For Zn8SeS7 (P3m1), the volume per atom is to be brought to 20.475 Å³, within 0.030 Å³, by choosing the biaxial strain in the (0001) plane. Calculations with Stillinger-Weber in LAMMPS at different settings settle the question. Calculations are available only at -1.5, -0.75, 0, +0.75 and +1.5 %, so the answer has to be chosen from among these settings.

We begin at 0 % and obtain 20.183 Å³. We know that stretching a crystal usually gives it more volume. With the value so far too low, this tells us to continue with +0.75 %, and that run yields 20.330 Å³. A linear estimate based on the last two runs gives about +1.49 %. The nearest possible setting, +1.5 %, yields 20.480 Å³. This is within the tolerance, so the search ends here after three runs.

The table below lists every run described above, in the order in which it was carried out.

```
strain (%)  volume per atom (Å³)
0                         20.183
0.75                      20.330
1.5                       20.480
```